### Search for a specified electron affinity among single layers

Which of 15 single layers has an electron affinity of 4.895 eV, to within 0.080 eV? To answer this, the electron affinity is calculated for individual candidates in turn, using PBEsol in SIESTA.

The candidates and their band gap, as obtained in earlier calculations, are listed in the table below.

```
candidate   band gap (eV)
ZrHf2S6               1.0
ScSbI6                2.2
GaS                   2.6
NbS2Br2               1.5
SbAsTe2Se             0.7
Ga4Te2SeS             1.5
BN                    4.5
PbSe                  1.3
YCl3                  4.9
InSe                  1.6
WMo2Se2S4             1.7
YTe2I2                0.9
Ga2In2TeS3            1.3
HfSn2Se3S3            0.5
SnSe                  0.8
```

The selection relies on a trend seen in earlier results for single layers: those with a larger band gap mostly have a smaller electron affinity.

The first candidate is ScSbI6, whose electron affinity comes out as 3.888 eV. To raise the result, the next crystal has a smaller band gap: SbAsTe2Se, at 0.7 eV. Its calculation gives 4.233 eV. With the result too low, a candidate with a smaller band gap is selected, namely HfSn2Se3S3 at 0.5 eV. It yields 5.613 eV. The results to date indicate that the sought crystal would have its band gap in the range 0.5 eV to 0.7 eV. This follows from the rule that directed the search. Of the candidates still untried, none falls within this range. The best result obtained was 4.233 eV, for SbAsTe2Se.